For LaAl2B (P6_222), runs with PBE in VASP were used to locate the strain along [11-20] under uniaxial stress that gives a volume per atom of 18.926 Å³ ± 0.010 Å³. Results exist for the settings -2, -1, 0, +1 and +2 % only. Intermediate settings were not computed.

Starting at 0 %, the value obtained is 18.770 Å³. As stretching a crystal usually gives it more volume, and the value obtained so far was too low, the search continued with +1 %. The result was 18.847 Å³. On a straight line through the last two results, the target lies at approximately +2.0 %. At +2 %, the closest available setting, the value is 18.927 Å³. This value lies within the tolerance of the target, and the search stops after three runs.

The runs described above are listed in the table below in the order in which they were carried out.

```
strain (%)  volume per atom (Å³)
0                         18.770
1                         18.847
2                         18.927
```